### Minimum direct gap of BaMg2P2 (P-3m1) as a function of biaxial strain in the (0001) plane

Task: find the biaxial strain in the (0001) plane at which BaMg2P2 (P-3m1) has a minimum direct gap of 1.74 eV (tolerance 0.01 eV). Method: WC, in GPAW. Only the settings 0, +0.75, +1.5 and +2.25 % are available for calculation.

At 0 %, the first run gives 1.67 eV.

Since the first run already sat at an end of the range and came out too low, every remaining candidate lies on one side of it. Next: +1.5 %. Result: 1.74 eV. The target is 1.74 eV, and this result is within the tolerance. Total: two runs.